Matching a required effective hole mass within a set of crystals of three elements

The aim is to find, among 13 crystals of three elements, one with an effective hole mass of 0.421 mₑ to within 0.030 mₑ. I compute the effective hole mass for one candidate at a time using PBEsol in VASP.

The band gap of each candidate is known from earlier calculations and is listed in the table below.

```
candidate   structure  band gap (eV)
Ga5BAs6          Pmm2           0.51
Y3AlN4             Cm           1.74
LiNbS3            R3c           0.61
Y5InN6           P2/m           0.56
Ba2CaAs2       Cmc2_1           0.79
TiSeS      I2_12_12_1           0.96
Hf2SiN4          Imma           0.98
K2SnSe3           P-1           1.61
CaZnO2           Cmmm           1.70
In4AsP3         P-43m           0.31
Si5SnC6          P31m           2.30
AlGa5As6           R3           0.57
Cd2SeS     I2_12_12_1           0.70
```

For crystals of three elements, earlier results indicate that the effective hole mass is mostly larger where the band gap is larger. This guides my choice.

I start with Y3AlN4, whose effective hole mass comes out as 0.600 mₑ.

With the result above the target, I move to K2SnSe3, whose band gap of 1.61 eV is smaller. The calculation gives 0.778 mₑ.

With K2SnSe3, the value moved away from the target. Evidently the band gap is not the only factor at play. With the result above the target, I move to Hf2SiN4, whose band gap of 0.98 eV is smaller. The calculation gives 0.576 mₑ.

Following a straight line through the last two results, the target should lie near a band gap of 0.50 eV. The closest remaining candidate, Ga5BAs6 at 0.51 eV, gives 0.095 mₑ.

Drawing a straight line through the two most recent results, I place the target at a band gap of about 0.83 eV. Among those left, Ba2CaAs2 (0.79 eV) lies nearest and gives 0.422 mₑ.

The value agrees with 0.421 mₑ within the tolerance, so this crystal is the answer to the search.